Which of the 14 crystals that contain aluminium has a band gap of 4.460 eV, within 0.200 eV? We calculate the band gap of one candidate after another with HSE06 in VASP 6.6.1. The calculations use crystal structures that had already been relaxed with another method, PBEsol.

What we know beforehand is the mean atomic mass of every candidate, listed here:

```
candidate     structure  mean atomic mass (u)
Cr2AlCuSe6           R3                  66.8
Y3AlO6               R3                  39.0
Zn2Al3InO8         R-3m                  32.5
Al5GaN6              R3                  24.1
LuAl2InO6            Cm                  44.0
AlGaCu2O4          P2/m                  36.0
Al2InN3            P3m1                  35.1
BaAlSiH            P3m1                  48.4
Al2InN3           I-4m2                  35.1
AlBSbP             P3m1                  47.6
Al4GaSb5            R3m                  78.6
GaAlAs2              Cm                  61.6
Al3GaInB3N8          Pm                  25.6
Sc2Al2GaInN6         P1                  34.4
```

Within crystals that contain aluminium, those with a higher mean atomic mass have in earlier results mostly shown a smaller band gap, so the mean atomic mass serves as a guide when choosing among the candidates.

1. For the first candidate, Al5GaN6, the calculation gives 5.116 eV.
2. That is too high, so the next candidate should have a higher mean atomic mass: Zn2Al3InO8, with 32.5 u, which gives 4.551 eV.

This is the crystal we were looking for, so the search ends here after two runs.